## Value of the biaxial strain in the (001) plane for a chosen mean nearest-neighbour distance in Ag4Br3Cl (Pm-3m)

For Ag4Br3Cl (Pm-3m), the biaxial strain in the (001) plane is sought at which the mean nearest-neighbour distance comes to 2.87 Å within 0.01 Å. The runs use PBE in the unnamed plane-wave code. Calculations are available only at the following settings: -2.4, -1.6, -0.8 and 0 %.

Starting at 0 %, the value comes out as 2.89 Å. Because stretching a crystal usually moves its atoms apart and the value so far is too high, −0.8 % is the setting to try next. It gives 2.87 Å. This is within the tolerance, which ends the search after two runs.